### Band gap of Li2ZnCdP2 (R3m) versus strain along [1-100] under uniaxial stress: search for a target value

Target: a band gap of 0.766 eV for Li2ZnCdP2 (R3m), within 0.004 eV. The strain along [1-100] under uniaxial stress is varied, and each run is calculated with PBEsol in GPAW 26.7.0. The underlying structures come from a prior relaxation with PBE. Results can be obtained for -4.5, -3, -1.5 and 0 %, but not for intermediate or other settings.

We start at -4.5 % and obtain 0.687 eV. With the value of the first run too low at the extreme setting, the search can proceed in one direction only. It continues with -1.5 %, giving 0.756 eV. The direction was right, the step too short. A run further on, at 0 %, gives 0.778 eV. With the target of 0.766 eV falling between the results for the neighbouring settings -1.5 % and 0 %, and neither within tolerance, the search ends without a match. The best available setting is -1.5 %, giving 0.756 eV. The target would be reached at about -0.8 % on a straight line between the two.